The task: among 15 crystals of four elements, find one with a formation energy of -3.617 eV/atom, within 0.100 eV/atom. Each candidate takes an LDA calculation in SIESTA, run one after another.

Here is the mean nearest-neighbour distance of each candidate, as found in earlier calculations.

\begin{tabular}{lrr}
\hline
candidate & structure & mean nearest-neighbour distance (Å) \\
\hline
TaSnSe2S2 & C2/m & 2.537 \\
Ga2In3AsP4 & R3m & 2.455 \\
Ti2Al3PtRu4 & R3m & 2.552 \\
Sr2TaBiO6 & Pmm2 & 2.080 \\
Hf2TiVO8 & C222 & 1.938 \\
Ga8Te3Se3S2 & Pm & 2.439 \\
VSnSeS3 & P3m1 & 2.490 \\
Ir2RuWO8 & Cmm2 & 1.941 \\
Ta2NbMoS8 & P-6m2 & 2.433 \\
Sn4Te2SeS & Pm & 2.821 \\
HfNiRuSi2 & Cccm & 2.376 \\
AlGa2SbP2 & P3m1 & 2.393 \\
LiNi3Cu3Sn & Amm2 & 2.471 \\
Zn2Cd4Te3Se3 & P3m1 & 2.572 \\
ReWSe2S2 & P-6m2 & 2.455 \\
\hline
\end{tabular}

Earlier results show a rule for crystals of four elements: if the mean nearest-neighbour distance is larger, the formation energy is mostly higher too. The choice follows this rule.

1. Starting with Sn4Te2SeS, we get a formation energy of -0.384 eV/atom.
2. Too high. We pick a crystal with a smaller mean nearest-neighbour distance, Sr2TaBiO6 (2.080 Å), and get -2.820 eV/atom.
3. To come down, we choose Hf2TiVO8, whose mean nearest-neighbour distance is smaller, at 1.938 Å. Its result is -3.564 eV/atom.

That is close enough to the target of -3.617 eV/atom, so this crystal is the answer.